Which of 8 films with (110) faces has a surface energy of 1.0 J/m², to within 0.1 J/m²? Each candidate is calculated in turn with CHGNet 0.3.0+D3(BJ) in the chgnet package.

Earlier calculations give the following mean nearest-neighbour distance for the candidates:

```
candidate      crystal structure    film  mean nearest-neighbour distance (Å)
ZnSe(110)            zinc blende   4.0 Å                                 2.39
Sc2Si2O7(110)               C2/m  15.1 Å                                 1.71
GaP(110)             zinc blende   5.8 Å                                 2.33
AlSb(110)            zinc blende   6.6 Å                                 2.62
MgSiAs2(110)               I-42d   6.3 Å                                 2.37
LiAgTe(110)         half-Heusler   9.2 Å                                 2.76
BeSe(110)            zinc blende   5.4 Å                                 2.13
TaBiO4(110)             I4_1/amd  10.6 Å                                 1.93
```

Candidates are picked using a trend seen in earlier results for films with (110) faces, where a larger mean nearest-neighbour distance mostly goes with a lower surface energy. The search starts with ZnSe(110), which gives 0.4 J/m². The result falls short of the target, so a crystal with a smaller mean nearest-neighbour distance is needed. TaBiO4(110), with 1.93 Å, gives 0.8 J/m². Since this lies below the target, the next candidate is Sc2Si2O7(110), with a smaller mean nearest-neighbour distance of 1.71 Å. It gives 0.9 J/m². This is the crystal that matches 1.0 J/m², so the search finishes here.